# Finding the pressure that gives Si2CO6 (C2) the wanted density

At which pressure does the density of Si2CO6 (C2) reach 3.226 g/cm³, within 0.020 g/cm³? I ran PBEsol calculations in VASP to find out. The runs are limited to the following settings: 0, 2.5, 5 and 10 GPa.

At 0 GPa the result is 2.922 g/cm³. Pressure raises the density. Given that the value is too low, 2.5 GPa is the sensible next setting, and it gives 3.010 g/cm³. A straight line through the last two runs reaches the target at about 8.6 GPa. The nearest available setting is 10 GPa, which gives 3.239 g/cm³. Good enough. The search ends here, after three runs in total.